We look for a crystal among 10 crystals that contain aluminium whose band gap is 1.891 eV, to within 0.100 eV. Candidates are calculated one by one with HSE06@PBE in GPAW 26.7.0. Before these calculations, all structures had been relaxed with PBEsol.

Before the search, we already know the mean atomic mass of each candidate, as listed below.

```
candidate,structure,mean atomic mass (u)
Al3GaIn4P8,P3m1,54
Al2Ga3InSb6,Cm,92
YAl4InN6,P3m1,33
Al8SbAs7,Pm,54
GaAl3N4,P-43m,26
KAlO2,Fd-3m,25
SrLiAl3P4,P-43m,33
AlIn2BN4,I-4,40
Al2In2AsP3,Amm2,56
ZnAl2SiN4,Pm,25
```

Among crystals that contain aluminium, a higher mean atomic mass has mostly gone with a smaller band gap in earlier results. We use this to pick the next candidate.

1. We start with Al2Ga3InSb6. Its band gap is 0.825 eV.
2. Since the value falls short of the target, Al2In2AsP3 was taken next because of its lower mean atomic mass of 56 u. The result is 1.902 eV.

So this is the crystal that was looked for, and no further candidates need to be checked.